**Setting the lattice parameter a of ZrHf4Se8S2 (P-3m1) by adjustment of the pressure**

Calculations with VASP 6.6.1, using PBE+D3(BJ), are employed to determine the pressure at which the lattice parameter a of ZrHf4Se8S2 (P-3m1) equals 3.6713 Å to within 0.0060 Å. Calculations are, however, available only at 0, 1.5, 3, 4.5 and 6 GPa, so the answer must be drawn from these settings alone.

A first calculation at 4.5 GPa produces 3.6138 Å.

It is known that pressure usually shortens the lattice parameters. As the result obtained so far is too low, the search moves accordingly to 1.5 GPa, where the value is 3.6680 Å.

With the target met to within the tolerance, nothing further is required.